A density of 8.16 g/cm³, within 0.40 g/cm³, is sought among 14 crystals that contain bismuth. For this purpose, the candidates are calculated individually with the unnamed plane-wave code at the PBE level. The table below summarizes the mean atomic mass of each candidate, which does not need to be calculated.

```
candidate   structure  mean atomic mass (u)
GaBiP4          F-43m                 67.10
BiTe3             R3m                147.94
HfBi2I6         Fm-3m                150.87
Bi3H2            R-3m                125.79
BiP            P4/mmm                119.98
Ta2Bi2O         P-3m1                159.17
W3Bi       Cu3Au type                190.12
Zn5BiO           P3m1                 78.84
BiS              P4mm                120.52
Na7Bi           Fm-3m                 46.24
BiBr2          I4/mmm                122.93
Cd2BiO2        P4/mmm                 93.16
Na3CuBi         Pm-3m                 68.30
Bi3Te2S         P-62m                152.37
```

Candidates were chosen with reference to earlier results for crystals that contain bismuth, which show that a higher mean atomic mass mostly goes with a higher density.

For Na3CuBi, the first candidate, the density is calculated to be 2.68 g/cm³. A crystal with a higher mean atomic mass is required because the result lies below the target. BiBr2, with a mean atomic mass of 122.93 u, is calculated next and gives 6.28 g/cm³. A linear estimate from the two most recent results points to a mean atomic mass of about 151.46 u. The nearest remaining candidate is HfBi2I6, with 150.87 u, for which 6.08 g/cm³ is obtained. The result for HfBi2I6 moved away from the target, contrary to the rule of thumb, so the mean atomic mass alone does not determine the outcome. The search is continued. A crystal with a higher mean atomic mass is required because the result lies below the target. W3Bi, with a mean atomic mass of 190.12 u, is calculated next and gives 17.44 g/cm³. Based on a straight line through the last two values, the target lies at a mean atomic mass of approximately 158.06 u. The closest candidate not yet calculated is Ta2Bi2O, at 159.17 u, and its result is 11.81 g/cm³. This result is too high, so a crystal with a lower mean atomic mass is taken next: Bi3Te2S, with a mean atomic mass of 152.37 u. It gives 8.34 g/cm³. This is within the tolerance of the target, 8.16 g/cm³, and this crystal is therefore identified as the one sought. The search ended after six runs.